The search covers 10 films with (100) faces. The goal is a work function of 3.9 eV, within 0.1 eV. Each candidate is calculated in turn with PBEsol in VASP 6.6.1. Earlier calculations give the mean nearest-neighbour distance for each candidate. They are listed below.

| candidate | crystal structure | film | mean nearest-neighbour distance (Å) |
|---|---|---|---|
| Si9C(100) | Imm2 | 7.3 Å | 2.138 |
| CoCuAg2(100) | Ama2 | 8.6 Å | 2.505 |
| CaIn(100) | I4/mmm | 7.3 Å | 3.143 |
| CeFeSi(100) | P4/nmm | 8.0 Å | 2.390 |
| AgAuSn(100) | I4mm | 3.7 Å | 2.756 |
| Zr3Ga2(100) | P4/mbm | 3.6 Å | 2.770 |
| MgGeTeO2(100) | – | 11 Å, Te at the surface | 2.068 |
| Na2LiTe3(100) | Cmcm | 7.0 Å | 2.971 |
| TiMoSi2(100) | Pmn2_1 | 3.9 Å | 2.497 |
| Ni2Cu3(100) | C2/m | 7.2 Å | 2.416 |

In films with (100) faces, mean nearest-neighbour distance and work function mostly move in opposite directions, according to earlier results. So a larger mean nearest-neighbour distance points to a smaller work function. This guides the choice. The search starts with Si9C(100), whose work function is 4.9 eV. That is too high. The next candidate has a larger mean nearest-neighbour distance. It is AgAuSn(100), at 2.756 Å, and it gives 4.2 eV. A linear estimate from the last two results gives a mean nearest-neighbour distance of about 3.021 Å. The nearest remaining candidate is Na2LiTe3(100), with 2.971 Å. Its result is 3.5 eV. A straight line through the last two results reaches the target at a mean nearest-neighbour distance near 2.848 Å. The closest candidate still left is Zr3Ga2(100) (2.770 Å), which gives 3.9 eV. Its value meets the target of 3.9 eV. This is the crystal that was looked for.